**Search over strain along a shortest lattice vector under uniaxial stress for a chosen minimum direct gap of Ga2SeS (single layer)**

The question is which strain along a shortest lattice vector under uniaxial stress brings the minimum direct gap of Ga2SeS (single layer) to 1.970 eV, within 0.010 eV. Each run uses PBE in VASP. Available settings for runs: -1, 0, +1 and +2 %, and none in between.

The search starts at 0 % and gets 2.144 eV. Too high so far. With a single run the direction is unknown, so +2 % is tried next: 1.977 eV. The result lies within tolerance, and the search is complete after two runs.